# The minimum direct gap of crystals that contain lead: selecting a candidate with a desired value

The search covers 14 crystals that contain lead, of which one with a minimum direct gap of 3.03 eV, to within 0.10 eV, is required. Each candidate is calculated individually with r2SCAN in VASP. The geometries were not optimised in this step, having previously been relaxed with PBEsol.

Each candidate is listed below with its mean atomic mass, which does not need to be calculated.

\begin{tabular}{lrr}
\hline
candidate & structure & mean atomic mass (u) \\
\hline
ZrAl2PbO6 & P4/mmm & 44.84 \\
HfTi2Pb3O9 & Pm & 69.32 \\
Ti2SnPb3O9 & Cmmm & 65.34 \\
Pb7TeSe6 & C2/m & 146.56 \\
Pb2TeS & C2/m & 143.51 \\
SnPb3Te4 & P4/mmm & 156.34 \\
Sr2ZrPbO6 & I4/m & 56.97 \\
SiPb6O8 & P6\_3mc & 93.29 \\
Pb4Te2SeS & R3m & 149.38 \\
Si3Pb3N8 & P-6 & 58.42 \\
SrPbO2 & P4/mmm & 81.70 \\
NbTlPb2O6 & Amm2 & 80.77 \\
Ba2WPbO6 & I4/m & 76.17 \\
PbTiO3 & cubic perovskite & 60.61 \\
\hline
\end{tabular}

Previous results for crystals that contain lead indicate that the minimum direct gap is mostly smaller where the mean atomic mass is higher. This relation informs the selection.

The first calculation, for PbTiO3, gives a minimum direct gap of 1.95 eV. Being too low, this value points to a crystal with a lower mean atomic mass. Sr2ZrPbO6, with 56.97 u, is calculated next and gives 2.93 eV. Accordingly, this is the crystal that was looked for, and no further candidates need be examined.